I am looking for the pressure at which the volume per atom of NaCl (rock salt) comes to 19.7 Å³ (within 0.1 Å³), using r2SCAN in VASP. My runs are restricted to 0, 1, 2, 3 and 4 GPa.

At 4 GPa I get 19.5 Å³. The value so far was too low. Since pressure lowers the volume per atom, I moved to 2 GPa, on the side this points to, and obtained 20.5 Å³. Between 2 GPa and 4 GPa the value must pass the target, so I calculated at 3 GPa next and got 20.0 Å³. I found no setting that works. The target of 19.7 Å³ falls between the results for 3 GPa and 4 GPa, and there is no available setting between these two. Both results miss the tolerance. The closest is 4 GPa, at 19.5 Å³. Interpolating linearly, I estimate that the target would be reached at about 3.6 GPa.